This section describes a search among 11 crystals of space group Cmm2 for a formation energy of -2.811 eV/atom (tolerance 0.100 eV/atom). Candidates were calculated sequentially with LDA in Quantum ESPRESSO 7.5. For reference, the values of mean nearest-neighbour distance obtained in earlier calculations are summarised below for all candidates.

| candidate | mean nearest-neighbour distance (Å) |
|---|---|
| TaNbWMo3 | 2.709 |
| TiTaNbMo3 | 2.683 |
| Al7CoCu4Ir4 | 2.508 |
| TiTaWMo | 2.672 |
| Ta2NbMoO8 | 1.984 |
| CaZrCo5Ni5 | 2.383 |
| TaNbMo2O8 | 1.973 |
| Y3In5N8 | 2.307 |
| NbIrRu2O8 | 1.943 |
| CaHfCo5Ni5 | 2.378 |
| Ta2NbRuO8 | 1.974 |

For crystals of space group Cmm2, earlier calculations indicate that the formation energy is mostly higher where the mean nearest-neighbour distance is larger. This relation informed the order in which candidates were examined.

The calculation for TiTaNbMo3, the first candidate, gives -0.100 eV/atom. Since the result is too high, a candidate with a smaller mean nearest-neighbour distance was selected, namely Ta2NbMoO8 (1.984 Å), which gives -2.818 eV/atom. This is the crystal sought, identified after two runs.